Among 9 crystals that contain gallium, one with a band gap of 3.88 eV within 0.10 eV is sought. Each candidate is calculated separately using HSE06@PBE in GPAW. Structural relaxation had been carried out beforehand with PBE. The following table gives the known mean atomic mass of every candidate.

| candidate | structure | mean atomic mass (u) |
|---|---|---|
| Ga3InO6 | R3 | 42.00 |
| AlGa3In4N8 | P-4 | 50.47 |
| GaP | Pa-3 | 50.35 |
| Ga2InN3 | P6_3mc | 49.38 |
| Ga3AlAs4 | P-4m2 | 66.98 |
| Al4GaIn2As6P | Cm | 63.41 |
| YGaAs2 | P3m1 | 77.12 |
| AlGa2InP4 | Aem2 | 50.64 |
| AlGa2BN4 | Cm | 29.16 |

For crystals that contain gallium, earlier results indicate that the band gap is mostly smaller when the mean atomic mass is higher. This rule guided the next choice.

AlGa3In4N8 is calculated first. Its band gap is 1.44 eV.

Since the value is too low, the next candidate should have a lower mean atomic mass. AlGa2BN4 (29.16 u) is chosen and gives 3.94 eV.

Since the result agrees with 3.88 eV, this crystal is the one that was looked for.